We calculate the density of 12 crystals of space group R-3m one by one with PBE in the unnamed code until one reaches 4.9 g/cm³ within 0.3 g/cm³. The table below lists the known mean atomic mass of every candidate.

| candidate | mean atomic mass (u) |
|---|---|
| NaCoO2 | 28 |
| In2Ni3S2 | 67 |
| TiVC2 | 31 |
| SnC | 65 |
| MgGa2Sb2 | 81 |
| AgAuPdSn | 132 |
| CoRu | 80 |
| PdPt | 151 |
| Cu3Pd3Sn2 | 93 |
| B6P | 14 |
| Sc3BN4 | 25 |
| FeCo | 57 |

Earlier results for crystals of space group R-3m show that those with a higher mean atomic mass mostly have a higher density. This guides the choice of candidates.

The search starts at Cu3Pd3Sn2, whose density is 10.0 g/cm³. The result is too high. A lower mean atomic mass points to TiVC2, with 31 u, and the calculation gives 5.4 g/cm³. A straight line through the last two results crosses the target at a mean atomic mass near 24 u. We therefore calculate Sc3BN4, whose mean atomic mass of 25 u is closest, and get 4.2 g/cm³. The result is too low. A higher mean atomic mass points to NaCoO2, with 28 u, and the calculation gives 4.9 g/cm³. The calculation for NaCoO2 gives 4.9 g/cm³, which meets the target. The search takes four runs.